We seek the biaxial strain in the (0001) plane at which ScAl2GaN4 (P3m1) has a minimum direct gap of 3.06 eV (tolerance 0.01 eV). The minimum direct gap is calculated with PBE, using SIESTA. All structures were first relaxed using PBEsol. The available settings are -1.5, -0.75, 0, +0.75 and +1.5 %. Runs cannot be performed anywhere else.

At 0 % the result is 3.10 eV. The value is above the target. With a single run the direction is unknown, so we try +0.75 %, which gives 3.14 eV. A straight line through the two latest results meets the target near -0.75 %, so the next run is at -0.75 %: 3.06 eV. This falls within the tolerance, which ends the search.

All the runs mentioned so far are given in the table below, in the order of calculation.

```
strain (%),minimum direct gap (eV)
0,3.10
0.75,3.14
-0.75,3.06
```